Crystals of four elements: picking a crystal by its maximum zone-centre phonon frequency without LO shift

Among 11 crystals of four elements, you look for a maximum zone-centre phonon frequency without LO shift of 309 cm⁻¹, with a tolerance of 20 cm⁻¹. The calculations run one by one in UPET with PET-OMat-S.

For each candidate we already know the volume per atom from previous calculations, as the table shows.

```json
[
  {"candidate": "In2Ni3Cu3Sb2", "structure": "Pmm2", "volume per atom (Å³)": 16.6},
  {"candidate": "Sc2AlGaN4", "structure": "Pmmm", "volume per atom (Å³)": 10.5},
  {"candidate": "HfCo6Si3Ge3", "structure": "P-6m2", "volume per atom (Å³)": 12.6},
  {"candidate": "NbAlRhW", "structure": "P4mm", "volume per atom (Å³)": 15.8},
  {"candidate": "YAlGa2N4", "structure": "Pm", "volume per atom (Å³)": 13.0},
  {"candidate": "MnAlCoSi", "structure": "F-43m", "volume per atom (Å³)": 11.2},
  {"candidate": "Zn8Te3SeS4", "structure": "P3m1", "volume per atom (Å³)": 24.0},
  {"candidate": "TiMoSi3Ge", "structure": "Amm2", "volume per atom (Å³)": 14.3},
  {"candidate": "ZnNiCuAu", "structure": "F-43m", "volume per atom (Å³)": 13.6},
  {"candidate": "AlGa5SbAs5", "structure": "Pm", "volume per atom (Å³)": 24.8},
  {"candidate": "TiAlCN", "structure": "P4/mmm", "volume per atom (Å³)": 9.6}
]
```

Earlier results for crystals of four elements show that a larger volume per atom mostly goes with a lower maximum zone-centre phonon frequency without LO shift. We use this to choose the next candidate.

You start with HfCo6Si3Ge3, which gives 443 cm⁻¹. Too high, so you choose In2Ni3Cu3Sb2, whose volume per atom is larger at 16.6 Å³. The calculation gives 252 cm⁻¹. A linear estimate from the last two results points to a volume per atom near 15.4 Å³. The closest remaining candidate is NbAlRhW (15.8 Å³), which yields 320 cm⁻¹. The value is close enough to 309 cm⁻¹, so this crystal is the answer.